For HfAl2 (P6_3/mmc) I wanted the biaxial strain in the (0001) plane at which the volume per atom reaches 16.962 Å³, within 0.040 Å³. I searched for it with PET-MAD-S 1.6 calculations in UPET. Runs can be done at -1.6, -0.8, 0, +0.8 and +1.6 % and at no other setting.

My first run was at −1.6 %. It gave 16.559 Å³. The current value is too low. Stretching a crystal usually gives it more volume, so I chose −0.8 % as the next setting. It gave 16.761 Å³.

A linear estimate from the last two runs points to about 0.00 %. I used 0 %, the closest available setting, and it gave 16.963 Å³. Since this lies within the tolerance, no further runs were needed. The search took three runs in total.